The question is which pressure gives Bi2Se3 (R-3m) a volume per atom of 26.71 Å³, with a tolerance of 0.10 Å³. MACE-MPA-0+D3(BJ) calculations in MACE settle it. The available settings are 0, 1.5, 3 and 6 GPa. No other setting can be run.

The first run, at 0 GPa, gives 28.29 Å³. It is known that pressure lowers the volume per atom. Because the current value is too high, the next run used 1.5 GPa and obtained 27.38 Å³. The last two runs, joined by a straight line, point to about 2.6 GPa. At 3 GPa, the nearest available setting, the result is 26.70 Å³. At 3 GPa, the value of 26.70 Å³ meets the target of 26.71 Å³, after three runs in all.